Tuning the strain normal to the plane of Mg4Te3Se (P3m1) by changing the biaxial strain in the (0001) plane

We searched for the biaxial strain in the (0001) plane at which Mg4Te3Se (P3m1) had a strain normal to the plane of -0.838 %, allowing a deviation of 0.080 %. All runs used SevenNet-l3i5 in SevenNet 0.13.0. We restricted ourselves to -1, -0.5, +0.5 and +1 %, because no calculations could be carried out at any other setting.

The first run, at -1 %, gave 0.807 %. We were too high at this stage. Since a crystal that is stretched in a plane usually gets thinner across it, we moved to +0.5 %, on the side that should correct this. That run gave -0.409 %. A linear estimate from the last two runs put the target near +1.03 %. We used +1 %, the closest setting we could take, and obtained -0.821 %. That was close enough, and the search ended here.